## Search among crystals of space group Cm for a target longitudinal speed of sound

The longitudinal speed of sound of 10 crystals of space group Cm is calculated one by one with MACE-MPA-0 in MACE until one comes to 7.489 km/s within 0.200 km/s. Earlier calculations provide the mean nearest-neighbour distance for all candidates, as shown here.

```
candidate    mean nearest-neighbour distance (Å)
GeSn3Pb4                                   2.810
AlIn2As2P                                  2.481
VW2Si5Ge                                   2.578
ZrHfTi2N4                                  2.161
ZrSnPb2Se6                                 2.638
Al6Sb5As                                   2.617
AlGa2In3P6                                 2.453
Cu2HgSnSe3S                                2.422
Si4Ge4Sn3Pb                                2.484
SiGe4C5                                    1.866
```

Among crystals of space group Cm, a larger mean nearest-neighbour distance has mostly gone with a lower longitudinal speed of sound in earlier results. The choice of the next candidate relies on this, within crystals of space group Cm only. AlIn2As2P comes first and gives 4.734 km/s. This is too low, so a crystal with a smaller mean nearest-neighbour distance is next: ZrHfTi2N4, with 2.161 Å. It gives 7.226 km/s. The next candidate, SiGe4C5, has a smaller mean nearest-neighbour distance of 1.866 Å and gives 7.363 km/s. The search stops here, since this crystal meets the target. Total: three runs.